## Identifying which of the crystals of space group Imm2 meets a set volume per atom

Among 15 crystals of space group Imm2, a crystal with a volume per atom of 26.43 Å³, within 0.80 Å³, was sought. Candidates were calculated one after another using PBE in VASP 6.6.1.

Each candidate is listed below with its mean atomic mass, which was known before the search.

| candidate | mean atomic mass (u) |
|---|---|
| GeSn3Pb2 | 141 |
| Ga7AsP6 | 53 |
| Ga3Sb2P | 81 |
| AlGa4SbAs4 | 73 |
| Al2SnPbO6 | 48 |
| YCr5Fe7 | 57 |
| CrNiTe2 | 91 |
| Hf3Si3N8 | 52 |
| BaRu2PbO6 | 64 |
| NdGa7Fe5 | 70 |
| HfNb3N4 | 64 |
| YGaInN3 | 53 |
| AlGaInP3 | 51 |
| ScTa2FeO8 | 49 |
| Al2GaSb3 | 81 |

In earlier results for crystals of space group Imm2, a larger volume per atom was mostly found where the mean atomic mass was higher. This trend guided the search. For the first candidate, Al2SnPbO6, the calculated volume per atom was 11.05 Å³. Being too low, the value called for a crystal with a higher mean atomic mass. Ga3Sb2P, at 81 u, was chosen and gave 26.65 Å³. The tolerance was met with this crystal, and the search ended.